Selecting one of the crystals that contain sulfur by its effective electron mass

Which of 10 crystals that contain sulfur reaches an effective electron mass of 0.40 mₑ, within 0.01 mₑ? To answer this, I computed the effective electron mass of one candidate at a time with AK13 in VASP. All calculations start from structures that I relaxed previously with r2SCAN.

The following table gives the previously calculated band gap for each candidate.

| candidate | structure | band gap (eV) |
|---|---|---|
| In4Cu4Se7S | Imm2 | 0.52 |
| NaCdAgSiS4 | I-4 | 3.02 |
| LiCdAgSiS4 | I-4 | 3.09 |
| Pb4TeSO10 | Cm | 2.37 |
| BeAg2SnS4 | I-4 | 1.93 |
| CdCuAgSiS4 | I-4 | 1.97 |
| CdCu2SiSeS3 | Cm | 1.81 |
| BeAu2SnS4 | I-4 | 0.78 |
| CdAgAuSiS4 | I-4 | 1.89 |
| Al4Cu4Se7S | Imm2 | 1.89 |

For crystals that contain sulfur, previous results indicate that the effective electron mass is mostly larger when the band gap is larger. This guided my selection. My first calculation was for In4Cu4Se7S, giving 0.12 mₑ. That is too low. Moving to a larger band gap, I calculated CdAgAuSiS4, whose band gap is 1.89 eV, and found 0.30 mₑ. Drawing a straight line through the two most recent points, I expect the target at a band gap of roughly 2.65 eV. I therefore calculated Pb4TeSO10, whose band gap of 2.37 eV is the closest left, and obtained 0.73 mₑ. A straight line through the last two results puts the target at a band gap of about 2.00 eV. Of the remaining candidates, CdCuAgSiS4 comes closest, at 1.97 eV, and it gave 0.34 mₑ. The search did not yield a crystal with the target value of 0.40 mₑ. From the trend in my results and the rule I followed, the band gap of such a crystal should lie between 1.97 eV and 2.37 eV, but no candidate that I have not yet computed falls there. The closest was CdCuAgSiS4, with 0.34 mₑ.